Which biaxial strain in the (0001) plane gives Ge3N4 (P31c) a band gap of 4.15 eV, within 0.02 eV? Runs with HSE06@PBE in GPAW 26.7.0 settle it. Before these calculations, each structure was relaxed with PBEsol. Runs are possible only at the following settings: -2.4, -1.6, -0.8 and 0 %.

The search starts at 0 %, with a result of 3.68 eV.

Starting at the extreme setting left a value that is too low. Every remaining setting lies on one side. The next run uses −0.8 % and gives 3.86 eV.

A linear estimate from the last two runs puts the target near −2.09 %. The closest setting, −2.4 %, gives 4.16 eV.

This meets the target of 4.15 eV within the tolerance, and the search ends after three runs.

For reference, the runs above are listed here in the order they were done.

| strain (%) | band gap (eV) |
|---|---|
| 0 | 3.68 |
| −0.8 | 3.86 |
| −2.4 | 4.16 |